Among 14 crystals of two elements, the aim was to find one with a c-axis phonon-limited resistivity at 300 K of 31.4 μΩ cm, within 2.0 μΩ cm. Each candidate was calculated separately with r2SCAN in the unnamed plane-wave code.

From earlier calculations, the Drude plasma energy of every candidate was already known. These values are listed below.

```
candidate	structure	Drude plasma energy (eV)
Au3Pt	P-6m2	7.404
IrRu	P4/mmm	10.120
Ti2C	R-3m	3.762
HfB2	P6/mmm	4.856
IrW	P4/mmm	7.372
RhRu3	P-6m2	7.547
TiMo2	I4/mmm	6.151
AlAg	R-3m	8.034
TiAu	P4/nmm	4.080
CuRh2	I4/mmm	6.263
TaMo3	P4/mmm	7.461
Al5W	R32	4.393
Hf2S	P6_3/mmc	2.975
Al2Ir	P4/mmm	6.865
```

Since earlier results for crystals of two elements mostly paired a higher Drude plasma energy with a lower c-axis phonon-limited resistivity at 300 K, this was used to decide which candidate to try.

1. I started with Hf2S, which gave 43.6 μΩ cm.
2. The value was too high. The next candidate therefore had a higher Drude plasma energy: HfB2, with 4.856 eV, which gave 5.7 μΩ cm.
3. A linear estimate based on the last two results gave a Drude plasma energy of about 3.580 eV. The closest remaining candidate, Ti2C at 3.762 eV, gave 50.0 μΩ cm.
4. From a straight line through the last two results, the target corresponded to a Drude plasma energy of about 4.221 eV. Among the candidates left, TiAu was nearest at 4.080 eV. Its result was 32.8 μΩ cm.

The result was within the tolerance, so this crystal was the one looked for.